A wanted minimum direct gap and where to find it among crystals that contain rubidium

Among 13 crystals that contain rubidium, we look for one whose minimum direct gap equals 1.42 eV to within 0.20 eV. The minimum direct gap is calculated with WC in SIESTA 5.4.2, one candidate after another.

As a guide, the following table gives the known mean atomic mass of each candidate.

```
candidate  structure  mean atomic mass (u)
RbBiO2          R-3m                    82
RbLaSe2         R-3m                    96
CsRbBi2F8       P2/m                    66
Rb3SbBr6       Fm-3m                    86
RbLaS2          R-3m                    72
Rb2KBiF6       Fm-3m                    53
Rb2K3Cl5        C2/m                    47
RbO            P-62m                    51
RbAgI2         P-3m1                   112
Rb2PtC2        P-3m1                    78
Rb2KInF6       Fm-3m                    44
RbH        rock salt                    43
Rb2Pt3S4        Fmmm                    98
```

Among crystals that contain rubidium, a higher mean atomic mass has mostly gone together with a smaller minimum direct gap in earlier results. We use this trend to decide which candidate to try next. We start with Rb2KInF6, whose minimum direct gap comes out as 5.39 eV. This is too high, so a crystal with a higher mean atomic mass is chosen next: Rb2Pt3S4, with a mean atomic mass of 98 u. It gives 1.41 eV. This crystal thus meets the target of 1.42 eV within the tolerance, and the search is complete after two runs.